At which strain along [001] under uniaxial stress does the volume per atom of Li2BiAsF12 (P-1) reach 13.992 Å³, within 0.010 Å³? Calculations with SevenNet-l3i5 in SevenNet 0.13.0 answer this. Values are available at -1, -0.5, 0, +0.5 and +1 %. Other settings have no entries.

First run: at 0 %, 13.886 Å³.

The last value was too low. It is known that stretching a crystal usually gives it more volume. The next run therefore uses +0.5 %, and the result is 13.937 Å³.

The last two runs give a linear estimate of about +1.04 %. The next run is at +1 %, the nearest available setting. It gives 13.989 Å³.

This is within the tolerance. The search ends here.